Crystals that contain nickel screened by shear modulus

We look for a shear modulus of 61 GPa, within 2 GPa, among 14 crystals that contain nickel. The shear modulus is calculated with PBE in CP2K 2026.2, one candidate at a time. We already know the formation energy of each candidate from earlier calculations:

```json
[
  {"candidate": "NiMo3 (Cu3Au type)", "formation energy (eV/atom)": 0.1142},
  {"candidate": "AlNiCu (I4mm)", "formation energy (eV/atom)": -0.3337},
  {"candidate": "CoNi2Sn6 (I4/mmm)", "formation energy (eV/atom)": -0.0277},
  {"candidate": "NbNiMo2 (Heusler)", "formation energy (eV/atom)": 0.2175},
  {"candidate": "NiP2 (C2/c)", "formation energy (eV/atom)": -0.3795},
  {"candidate": "NiPtSiGe (P4mm)", "formation energy (eV/atom)": -0.3171},
  {"candidate": "Ni3PtSiGe3 (Pm)", "formation energy (eV/atom)": -0.3636},
  {"candidate": "Al2NiRu (P4/mmm)", "formation energy (eV/atom)": -0.6780},
  {"candidate": "VNiSi (half-Heusler)", "formation energy (eV/atom)": -0.3326},
  {"candidate": "CoNi3Sn4 (R3)", "formation energy (eV/atom)": 0.1226},
  {"candidate": "LuNiSb (half-Heusler)", "formation energy (eV/atom)": -0.8411},
  {"candidate": "LuNiP (half-Heusler)", "formation energy (eV/atom)": -0.9497},
  {"candidate": "CoNiSi (half-Heusler)", "formation energy (eV/atom)": -0.0194},
  {"candidate": "Ti2Ni (antifluorite)", "formation energy (eV/atom)": 0.0475}
]
```

To choose, we use what earlier results show for crystals that contain nickel. Those with a higher formation energy mostly have a lower shear modulus.

First up is CoNi3Sn4, with a shear modulus of 6 GPa. This is too low, so we go to a crystal with a lower formation energy. That is Al2NiRu, with −0.6780 eV/atom. Its result is 101 GPa. From the last two results, a straight line points to a formation energy of roughly −0.3409 eV/atom. We take AlNiCu, with −0.3337 eV/atom, as the closest. It gives 37 GPa. Draw a straight line through the last two results. It reaches the target near a formation energy of −0.4628 eV/atom. The closest remaining candidate is NiP2 (−0.3795 eV/atom), and it gives 68 GPa. Too high. The next candidate should have a higher formation energy. We choose Ni3PtSiGe3, whose formation energy is −0.3636 eV/atom, and get 60 GPa. So the search ends here, after five runs. This is the crystal we wanted.